We determine the biaxial strain in the (100) plane at which Ba3HfTi2O9 (Amm2) has a volume per atom of 12.82 Å³. The tolerance is 0.02 Å³. Calculations use PBEsol as implemented in VASP. Calculations are available only at -2.25, -1.5, -0.75 and 0 %.

We begin with -1.5 %, which gives 12.96 Å³.

The current result is too high. It is known that stretching a crystal usually gives it more volume. This points to -2.25 %, which yields 12.83 Å³. The result 12.83 Å³ at -2.25 % lies within the tolerance. The search ends after two runs.